The aim here is to find which of 13 films that contain sodium has a surface energy of 1.325 J/m² within 0.040 J/m², calculating the surface energy with SevenNet-0 in SevenNet 0.13.0 for one candidate at a time.

Earlier calculations give the mean nearest-neighbour distance of every candidate, and these values are collected in the following table.

```
candidate,crystal structure,film,mean nearest-neighbour distance (Å)
NaLiAl2O4(010),C2/m,5.7 Å,1.877
Na2Ag2TeO(100),Cmm2,12.2 Å,2.264
Na2CdFeAs2(001),P-4m2,14.4 Å,2.820
NaSrP(10-10),P-62m,6.7 Å,2.891
NaNiO2(100),C2/m,10.1 Å,2.002
NaLuS2(11-20),R-3m,5.8 Å,2.652
NaBiF4(11-20),R-3m,6.2 Å,2.277
Na2ZnSnO4(010),C2/m,4.7 Å,2.061
NaNbO3(11-20),R3c,8.2 Å,1.978
NaLuO2(001),I4_1/amd,5.0 Å,2.187
NaGdSeS(11-20),R3m,8.1 Å,2.731
KNaSe(110),half-Heusler,12.9 Å,3.058
NaTiO2(11-20),R-3m,9.0 Å,2.070
```

Since earlier results for films that contain sodium mostly pair a larger mean nearest-neighbour distance with a lower surface energy, candidates were chosen with this in mind. The search begins with NaLuO2(001), which gives a surface energy of 0.863 J/m². Being too low, the result leads to NaLiAl2O4(010), a candidate with a smaller mean nearest-neighbour distance of 1.877 Å. Its calculation gives 1.321 J/m². The value is close enough to 1.325 J/m² to identify this crystal as the one sought, after two runs.